The question is which of 10 crystals that contain selenium reaches a maximum zone-centre phonon frequency without LO shift of 280.03 cm⁻¹, within 9.00 cm⁻¹. I compute the candidates one by one with SevenNet-0+D3(BJ) in SevenNet. I list below the volume per atom of each candidate, as known from earlier calculations.

| candidate | volume per atom (Å³) |
|---|---|
| Al4TeSeS2 (R3m) | 23.94 |
| Ga3InTe2Se2 (P3m1) | 28.28 |
| GaIn3TeSe3 (Cm) | 29.67 |
| In4TeSe2S (P3m1) | 30.02 |
| InSe (P-6m2) | 29.73 |
| GaSe (P-6m2) | 24.80 |
| Sn3Se4S2 (Cm) | 23.91 |
| Hf3Se2S4 (P-3m1) | 22.21 |
| Al4TeSe2S (P3m1) | 25.11 |
| W2Mo2TeSe7 (P3m1) | 20.71 |

In earlier results for crystals that contain selenium, the maximum zone-centre phonon frequency without LO shift mostly falls as the volume per atom rises, so a larger volume per atom points to a lower maximum zone-centre phonon frequency without LO shift. I picked candidates on that basis. In4TeSe2S comes first, and its maximum zone-centre phonon frequency without LO shift is 248.61 cm⁻¹. That is too low, so I take a crystal with a smaller volume per atom next: Ga3InTe2Se2, with 28.28 Å³. It gives 258.97 cm⁻¹. Drawing a straight line through the last two results, I expect the target at a volume per atom of about 24.74 Å³. GaSe, with 24.80 Å³, is nearest and gives 285.10 cm⁻¹. So this crystal is the one I was looking for, found after three runs.